This section searches for the biaxial strain in the (001) plane at which Ba2LaTaO6 (C2/m) has a density of 7.236 g/cm³, within 0.010 g/cm³. The runs use PBEsol in VASP 6.6.1. The data set covers -2, -1, 0, +1 and +2 % and no intermediate settings.

At 0 %, the starting run gives 7.173 g/cm³. The value so far is too low. Since stretching a crystal usually lowers its density, the next run uses −2 %, which gives 7.316 g/cm³. By a linear estimate from the last two runs, the target lies at about −0.9 %. Running at −1 %, the nearest available setting, gives 7.243 g/cm³. This is within the tolerance, so the search ends here.